**Screening crystals of four elements by elastic constant C44**

Question: which of the 9 crystals of four elements reaches an elastic constant C44 of 62 GPa, within 3 GPa? It is answered by calculating one candidate at a time with MACE-MPA-0+D3(BJ) in MACE 0.3.16.

From earlier calculations, the candidates have the mean nearest-neighbour distances shown in the table.

```
candidate     structure  mean nearest-neighbour distance (Å)
BaTi2PbO6         Fm-3m                                2.154
HfCd2GeO6            R3                                1.995
Si3Ge6SnPb2        P31m                                2.496
Mg2Hg4Te3Se3       P3m1                                2.692
Al2Ga3As4P          R3m                                2.427
ScGaIn2As4         P3m1                                2.578
MgZn2CdO4           R3m                                2.002
Ga4CdSb4S           R3m                                2.577
Cd3Hg3Se5S         P3m1                                2.640
```

Guide for the choice: in earlier results for crystals of four elements, the elastic constant C44 is mostly lower where the mean nearest-neighbour distance is larger.

1. For BaTi2PbO6, the first candidate, the calculation gives 111 GPa.
2. Since the value is too high, the search moves to a larger mean nearest-neighbour distance. The choice is Cd3Hg3Se5S (2.640 Å), which gives 9 GPa.
3. The straight line through the last two points meets the target at a mean nearest-neighbour distance near 2.387 Å. The candidate closest to this is Al2Ga3As4P (2.427 Å): 33 GPa.

Answer: none of the remaining candidates. To reach the target of 62 GPa, the wanted crystal would need a mean nearest-neighbour distance from 2.154 Å to 2.427 Å, judging by the results so far and the rule used in the search. No untried candidate lies in that range. The nearest result came from Al2Ga3As4P, at 33 GPa.